Search over biaxial strain in the (0001) plane for a target maximum zone-centre phonon frequency without LO shift of Si3Ge2Sn (P3m1)

Target: a maximum zone-centre phonon frequency without LO shift of 458.96 cm⁻¹ for Si3Ge2Sn (P3m1), within 0.40 cm⁻¹. Parameter: biaxial strain in the (0001) plane. Method: PBEsol in VASP. Settings other than -0.5, 0, +0.5 and +1 % cannot be run.

Run 1 at 0 % gives 462.83 cm⁻¹. This is above the target. Since one run does not show which direction to take, a second run is made at -0.5 %. It gives 464.67 cm⁻¹. A linear estimate from the last two points puts the target near +1.05 %. The run at +1 %, the closest available setting, gives 456.49 cm⁻¹. The linear estimate is +0.55 %. The next run is therefore at +0.5 %, and it gives 458.92 cm⁻¹. The deviation from the target is within the tolerance, which ends the search.